This search determines which of 10 crystals that contain zirconium reaches a mean nearest-neighbour distance of 2.558 Å within 0.020 Å. The mean nearest-neighbour distance is obtained with LDA in VASP 6.6.1, for one candidate per run.

For guidance, the previously known mean atomic mass of each candidate is listed.

```
candidate    structure  mean atomic mass (u)
ZrNi2Sb       P6_3/mmc                    83
ZrHfCN            P3m1                    74
Zr2Ta2SiC3         R3m                    76
ZrHfSe4          P-4m2                    98
Ba4Zr3HfO12      Im-3m                    60
Zr6FeTe2         P-62m                    95
ZrNb2C        P6_3/mmc                    72
ZrCo6Ge6        P6/mmm                    68
ZrHfO4            R-3m                    56
BaCaZr2O6       P4/mmm                    46
```

For crystals that contain zirconium, earlier results indicate that mean atomic mass and mean nearest-neighbour distance mostly rise together: a higher mean atomic mass goes with a larger mean nearest-neighbour distance. This relation is used to select candidates.

For ZrCo6Ge6, the first crystal calculated, the mean nearest-neighbour distance comes out as 2.408 Å. Since the value falls short of the target, the search moves to a higher mean atomic mass. ZrNi2Sb, at 83 u, gives 2.558 Å. This crystal meets the criterion, which concludes the search.